Here we search for the pressure that gives V2O5 (Pmmn) a volume per atom of 12.402 Å³, to within 0.030 Å³. The calculations are done with PBE+D3(BJ), using the unnamed plane-wave code. We cannot choose any setting we like here. The only ones we can run are 0, 0.5, 1 and 2 GPa.

The search starts at 0 GPa, where the result is 12.929 Å³. Let us use what we know from physics. The current value is too high, and pressure lowers the volume per atom. That points us toward 1 GPa, and the calculation gives 12.627 Å³. The last two runs define a straight line, and that line reaches the target near 1.75 GPa. The closest setting on offer is 2 GPa. It gives 12.414 Å³. We have reached 12.402 Å³ within the tolerance, and the search ends here.

To keep track of the steps, all runs are collected here in the order they were carried out.

| pressure (GPa) | volume per atom (Å³) |
|---|---|
| 0 | 12.929 |
| 1 | 12.627 |
| 2 | 12.414 |